At which thickness of a film with (110) faces does InN (zinc blende) have a band gap of 0.62 eV? A deviation of up to 0.04 eV is accepted. The search uses PBEsol calculations run in Quantum ESPRESSO. Only the settings 3.5, 7.1, 10.6 and 14.1 Å are available for runs.

A first run at 14.1 Å gives 0.30 eV. The first run used a setting at one end of the range. Its result was too low. Only settings on one side now remain. The next run uses 7.1 Å. It gives 0.63 eV. This lies within the tolerance. The search ends after two runs.